Among 14 crystals of three elements, we look for a formation energy of -0.437 eV/atom, give or take 0.100 eV/atom. The candidates are calculated one after another using MACE-MPA-0+D3(BJ) in MACE. For every candidate, the mean atomic mass is already known and listed here.

| candidate | mean atomic mass (u) |
|---|---|
| Al5InP6 (P3m1) | 36.3 |
| In8Se7S (P3m1) | 94.0 |
| LaPO4 (I4_1/amd) | 39.0 |
| Mg2GeO4 (I-42d) | 26.5 |
| Y3Sc4N7 (R3m) | 38.9 |
| SiSn3O8 (Pmmm) | 42.7 |
| Ti2GeO6 (C222) | 29.4 |
| MgSiO3 (R32) | 20.1 |
| MgZn3O4 (Cm) | 35.6 |
| Ba3In2O6 (I4/mmm) | 67.1 |
| InCuO2 (R-3m) | 52.6 |
| ScAl3O6 (Cm) | 22.2 |
| TiSnO4 (I4_1md) | 38.4 |
| AlGaO3 (Pmn2_1) | 28.9 |

Earlier results give us a hint for crystals of three elements. Those whose mean atomic mass is higher mostly have a formation energy that is higher, so we pick candidates with that in mind.

1. First up is Ba3In2O6. Its formation energy is -2.369 eV/atom.
2. With the result below the target, the next choice is In8Se7S, which has a higher mean atomic mass of 94.0 u. Its result is -0.514 eV/atom.

That meets the target of -0.437 eV/atom, and this crystal is the one we were after.